At which pressure does the minimum direct gap of Ga3AsP2 (P3m1) come to 1.48 eV, within 0.02 eV? Runs with PBEsol in FLEUR were made to find out. Runs were possible only at the following settings: 0, 2, 4, 6 and 8 GPa.

The run at 0 GPa came first and gave 1.19 eV. After the first run at an extreme setting gave a value that was too low, the search was limited to settings on one side. The result for 4 GPa was 1.42 eV.

The direction was right but the step too short. The next run, at 6 GPa, gave 1.47 eV. The value lay within the tolerance, which ended the search.

A record of all runs, in the order in which they were performed, is given below.

| pressure (GPa) | minimum direct gap (eV) |
|---|---|
| 0 | 1.19 |
| 4 | 1.42 |
| 6 | 1.47 |